# Selecting among crystals of space group P1 by maximum zone-centre phonon frequency without LO shift

The task is to find, among 8 crystals of space group P1, a crystal whose maximum zone-centre phonon frequency without LO shift is 414 cm⁻¹ within 7 cm⁻¹. Each candidate is calculated in turn with PET-MAD-S 1.6, using UPET 0.3.1. Earlier calculations give the mean nearest-neighbour distance of each candidate:

```
candidate      mean nearest-neighbour distance (Å)
Li2ZnGeTe2Se2                               2.4906
Ga2InB3As2P4                                2.1136
Ga2InSb3As2P4                               2.4899
Zn2Si2SbAsP2                                2.3444
Hg2GeSnSb3P                                 2.5530
Hg2GeSnBi3P                                 2.5993
SiGeSeS3                                    2.1785
Zn2Sn2SbAsP2                                2.4619
```

Guide for the search: in earlier results for crystals of space group P1, a larger mean nearest-neighbour distance mostly came with a lower maximum zone-centre phonon frequency without LO shift.

1. For the first candidate, Hg2GeSnSb3P, the result is 322 cm⁻¹.
2. The result is too low. With a smaller mean nearest-neighbour distance of 2.4619 Å, Zn2Sn2SbAsP2 is next and gives 322 cm⁻¹.
3. This is too low, so the next candidate has a smaller mean nearest-neighbour distance: Zn2Si2SbAsP2, at 2.3444 Å. It gives 449 cm⁻¹.

Outcome of the search: no crystal found. The guiding rule, applied to the data collected, narrows the mean nearest-neighbour distance of the wanted crystal to the range from 2.3444 Å to 2.4619 Å. No candidate left untried has a mean nearest-neighbour distance inside it. Closest so far: Zn2Si2SbAsP2, at 449 cm⁻¹.